Goal: find the pressure at which the band gap of TiSi2O6 (C222) equals 4.299 eV to within 0.010 eV. Method: rev-vdW-DF2 calculations in CP2K 2026.2. Only the following settings can be used in a run: 0, 2, 4 and 6 GPa.

Starting at 0 GPa, the calculation gives 4.114 eV. The result of the first run, made at the edge of the range of settings, was below the target. This leaves settings on one side only. Of these, 4 GPa is run next, with the result 4.275 eV. The target is not yet reached, but the direction is correct. The next setting is 6 GPa, which gives 4.337 eV. Here the search stops without success. The closest result is 4.275 eV, from 4 GPa. It is one of two neighbouring settings, 4 GPa and 6 GPa, whose results lie on either side of the target of 4.299 eV. Neither is within the tolerance. A straight line between these two results meets the target at about 4.8 GPa.